## Finding the right biaxial strain in the (0001) plane for a chosen volume per atom in CdSnO3 (R32)

The goal is a volume per atom of 13.8 Å³ for CdSnO3 (R32), give or take 0.1 Å³. The question is what biaxial strain in the (0001) plane gets there. We use PBE+D3(BJ) calculations in SIESTA to find out. Runs were possible at a fixed set of settings only. These were -3, -1.5, 0, +1.5 and +3 %.

A first calculation at 0 % gives 13.4 Å³.

The current value is too low. Here the physics helps, since stretching a crystal usually gives it more volume. The next setting is therefore +1.5 %. It gives 13.6 Å³.

A straight line through the last two runs hits the target at about +3.0 %. The nearest available setting is +3 %. It gives 13.8 Å³.

The target is reached, and the search ends after three runs.